Finding a crystal with a given density among crystals of space group Imma

The task is to find, among 12 crystals of space group Imma, one whose density equals 15.4 g/cm³ within 0.3 g/cm³. Calculations with PET-OMat-S in UPET 0.3.1 are done one candidate at a time. The table gives the mean atomic mass of each candidate. These values are known in advance.

| candidate | mean atomic mass (u) |
|---|---|
| LiAuIr | 132.04 |
| ZnInPt | 125.09 |
| CrCuSnS4 | 51.78 |
| RuW | 142.45 |
| LaCoO3 | 49.17 |
| CoCu | 61.24 |
| AlGaS3 | 38.58 |
| TiCoCu | 56.78 |
| AlGaTe3 | 95.90 |
| AlGaSe3 | 66.72 |
| CeFeRu | 99.01 |
| GdFePt | 136.06 |

Among crystals of space group Imma, a higher mean atomic mass mostly goes with a higher density. We use this to guide the search. The search starts with AlGaTe3, which gives 5.5 g/cm³. The value is too low. A higher mean atomic mass is called for, so RuW comes next (142.45 u). The result is 15.4 g/cm³. With this result the target is met. The search ends here.